### Matching a required elastic constant C33 within a set of crystals of space group P4/mmm that contain nitrogen

From 15 crystals of space group P4/mmm that contain nitrogen, a crystal is to be identified whose elastic constant C33 is 298 GPa, within 20 GPa. The elastic constant C33 is obtained one candidate at a time from SevenNet-0 calculations in SevenNet.

The values of volume per atom from earlier calculations are collected in the following table.

<table>
<tr><th>candidate</th><th>volume per atom (Å³)</th></tr>
<tr><td>Sr6SeCN2</td><td>26.0</td></tr>
<tr><td>TiCrN2</td><td>9.3</td></tr>
<tr><td>Sc2InBN4</td><td>11.3</td></tr>
<tr><td>Fe2Rh2N</td><td>12.0</td></tr>
<tr><td>Sc3AlN4</td><td>10.8</td></tr>
<tr><td>Ca2MgAsN</td><td>19.6</td></tr>
<tr><td>Sr6TeCN2</td><td>26.5</td></tr>
<tr><td>Ni2Cu2N</td><td>10.7</td></tr>
<tr><td>YAlN2</td><td>12.2</td></tr>
<tr><td>Sc2AlGaN4</td><td>10.4</td></tr>
<tr><td>V2Ni2N</td><td>11.0</td></tr>
<tr><td>ScInN2</td><td>12.3</td></tr>
<tr><td>Mg6Cd2CN</td><td>17.5</td></tr>
<tr><td>TaNb2VN4</td><td>10.5</td></tr>
<tr><td>HfTiN2</td><td>10.7</td></tr>
</table>

The choice is guided by earlier results for crystals of space group P4/mmm that contain nitrogen: where the volume per atom is larger, the elastic constant C33 mostly takes a smaller value.

The first candidate is Sc2AlGaN4, whose elastic constant C33 comes out as 382 GPa. As the value exceeds the target, the next candidate should have a larger volume per atom. This is ScInN2, at 12.3 Å³, which gives 299 GPa. This crystal therefore satisfies the condition, and the search ends after two runs.